**Screening crystals of space group Pm for a target mean nearest-neighbour distance**

The question is which of 15 crystals of space group Pm reaches a mean nearest-neighbour distance of 1.782 Å, within 0.030 Å. Candidates are calculated one after another using rVV10 in the unnamed plane-wave code.

The mean atomic mass is already known for every candidate and is listed below.

\begin{tabular}{lr}
\hline
candidate & mean atomic mass (u) \\
\hline
Sn4Te2SeS & 105.1 \\
Ge3SnTeSe3 & 87.6 \\
Zr4Te3Se4S & 91.3 \\
Pb4SO3 & 113.6 \\
Sn4TeSeS2 & 93.2 \\
NbMoSeS3 & 60.7 \\
Hg6Sn2Te3Se5 & 138.7 \\
Ge4Te2SeS & 82.1 \\
Ge4TeSeO2 & 66.1 \\
Sn2AsPCl2 & 69.0 \\
TiSnPb2S6 & 77.3 \\
SnPb3Te2Se2 & 144.2 \\
Pb4Te2SeS & 149.4 \\
ZrTiSe5S & 70.8 \\
WMoO6 & 47.0 \\
\hline
\end{tabular}

In crystals of space group Pm, mean atomic mass is a useful guide, since earlier results mostly pair a higher mean atomic mass with a larger mean nearest-neighbour distance.

The first candidate is Zr4Te3Se4S. Its mean nearest-neighbour distance comes out as 2.750 Å.

The value lies above the target. A lower mean atomic mass is called for, and WMoO6, at 47.0 u, gives 1.791 Å.

Close enough to 1.782 Å, so this crystal is the one looked for.